**Searching crystals of space group R3 for a given volume per atom**

We have 12 crystals of space group R3, and we want the one whose volume per atom comes to 11.4 Å³, give or take 0.2 Å³. Each candidate gets its own PBE calculation in VASP. Here is the mean atomic mass of each candidate, known before the search starts.

| candidate | mean atomic mass (u) |
|---|---|
| ZnCuSn2O6 | 46.2 |
| Ni3IrSi4 | 60.1 |
| AlGaBi2O6 | 61.1 |
| Al2GaN3 | 27.6 |
| FeNi2SbO6 | 39.1 |
| Lu2ScAlO6 | 51.8 |
| AlGa3In4O12 | 44.4 |
| La2YScO6 | 50.8 |
| Li2SnTeO6 | 35.6 |
| Ni3Si4Ge | 45.1 |
| Pt4Bi5P3 | 159.8 |
| ZrTiCo2O6 | 35.3 |

Among crystals of space group R3, earlier results show that a higher mean atomic mass mostly comes with a larger volume per atom. This guides which candidate we try next.

First up is Ni3IrSi4, with a volume per atom of 12.1 Å³. The result exceeds the target. The next choice, Lu2ScAlO6, has a lower mean atomic mass of 51.8 u and gives 11.8 Å³. A straight line through the last two results puts the target at a mean atomic mass of about 40.7 u. Of the crystals left, FeNi2SbO6 comes closest with 39.1 u, and it gives 10.4 Å³. From the last two results, a straight line says we need a mean atomic mass of roughly 48.2 u. Among the remaining crystals, ZnCuSn2O6 is nearest with 46.2 u. Its result is 11.9 Å³. Too high. AlGa3In4O12, whose mean atomic mass is 44.4 u, is lower in mean atomic mass and gives 11.5 Å³. This is the one, so we stop the search here.